Calculations with PBEsol in VASP 6.6.1 serve to find the pressure that brings the mean nearest-neighbour distance of Mg2ZnO3 (Pmmm) to 2.103 Å, to within 0.001 Å. Calculations are available only at 0, 1.5, 3, 4.5 and 6 GPa, so the answer must be chosen from these settings.

The first run, at 6 GPa, gives 2.085 Å. Because pressure usually brings the atoms closer together, a value that is too low calls for a move to 3 GPa. That setting gives 2.096 Å. A linear estimate from the last two results puts the target at about 1.1 GPa, so the run is made at 1.5 GPa, the closest setting available, and gives 2.102 Å. The target of 2.103 Å is thereby reached within the tolerance, after three runs in total.